**Searching crystals of three elements for a wanted minimum direct gap**

Which of these 12 crystals of three elements has a minimum direct gap of 1.8 eV, within 0.1 eV? We calculate the minimum direct gap for one candidate at a time, using rev-vdW-DF2 in VASP 6.6.1. A different method, PBEsol, was used earlier to relax the crystal structures. We already have the mean atomic mass for all candidates, as listed here:

```
candidate     structure  mean atomic mass (u)
KAsO2              R-3m                    37
ZnSnP2            I-42d                    62
YAl2N3           Cmc2_1                    31
ZnSiO3              R-3                    28
ZrSi2O6            C222                    27
TaAlO4             C2/c                    45
HfTiO4             C2/m                    48
Nb4Ag2O11          C2/m                    45
TiNiSi     half-Heusler                    45
LuGaO3             C2/m                    59
ScIn5N6              Cm                    59
ScInN2             Pmmn                    47
```

Here is a helpful pattern from earlier results: among crystals of three elements, the minimum direct gap mostly falls as the mean atomic mass rises. So we let the mean atomic mass guide our choice.

1. The first candidate is YAl2N3, which gives 2.4 eV.
2. We are above the target, which points to a higher mean atomic mass. The next candidate is KAsO2, with a mean atomic mass of 37 u, and it gives 1.8 eV.

So this is the crystal we were looking for, and the search stops here after two runs.